# Locating a chosen minimum optical phonon frequency among crystals with the cubic Laves structure

Which of 10 crystals with the cubic Laves structure reaches a minimum optical phonon frequency of 70.84 cm⁻¹, within 5.00 cm⁻¹? We answer by computing candidates in turn with PBEsol in CP2K.

The table below lists the known mean atomic mass of each candidate.

| candidate | mean atomic mass (u) |
|---|---|
| ZrNi2 | 70 |
| ZrAl2 | 48 |
| LuAl2 | 76 |
| CaPd2 | 84 |
| YAl2 | 48 |
| ScNi2 | 54 |
| CaGa2 | 60 |
| ZrCd2 | 105 |
| CaIn2 | 90 |
| HfNi2 | 99 |

Previous results on crystals with the cubic Laves structure indicate that the minimum optical phonon frequency is mostly lower where the mean atomic mass is higher. The search relies on this trend. Our first candidate, ZrCd2, yields 10.55 cm⁻¹. This falls short of the target. The next candidate has a lower mean atomic mass. We choose LuAl2, with 76 u, which yields 128.36 cm⁻¹. We draw a straight line through the last two results. It places the target near a mean atomic mass of 90 u. The nearest remaining candidate, CaIn2 at 90 u, gives 30.90 cm⁻¹. By a linear estimate, the target corresponds to a mean atomic mass of about 84 u. CaPd2, at 84 u, is the nearest remaining choice. It yields 72.99 cm⁻¹. It matches 70.84 cm⁻¹ within the tolerance. The search ends after four runs.